### Which of the crystals of space group Cc has the wanted formation energy

The task is to find, among 13 crystals of space group Cc, a crystal with a formation energy of −0.88 eV/atom, give or take 0.10 eV/atom. We compute the candidates one by one with PBE in VASP 6.6.1. For each candidate, the volume per atom is known from earlier calculations:

| candidate | volume per atom (Å³) |
|---|---|
| YMg2PO6 | 11.6 |
| YMg2NbO6 | 13.3 |
| In2Se3 | 31.2 |
| Ga2Se3 | 26.1 |
| Al2Se3 | 25.9 |
| AlIn2As3 | 27.3 |
| In5AsP3N | 24.6 |
| SrLiB3S6 | 21.8 |
| ZrSiN2O | 15.7 |
| Mg2GeSnO6 | 13.2 |
| MnFeP8 | 14.8 |
| TaSbO5 | 12.2 |
| Ca2YNbO6 | 15.3 |

Earlier results show a trend for crystals of space group Cc. A larger volume per atom usually comes with a higher formation energy. We choose candidates with this in mind.

First candidate: TaSbO5, with −2.07 eV/atom. Too low. Next is ZrSiN2O, whose volume per atom is larger, at 15.7 Å³. The result is −1.81 eV/atom. From the last two results, a straight line gives about 28.2 Å³ for the volume per atom. We take AlIn2As3 (27.3 Å³) and get −0.32 eV/atom. A line through the last two points suggests a volume per atom of roughly 22.9 Å³. Among those left, SrLiB3S6 is closest at 21.8 Å³ and gives −0.91 eV/atom. The result meets the target of −0.88 eV/atom, so this is our crystal.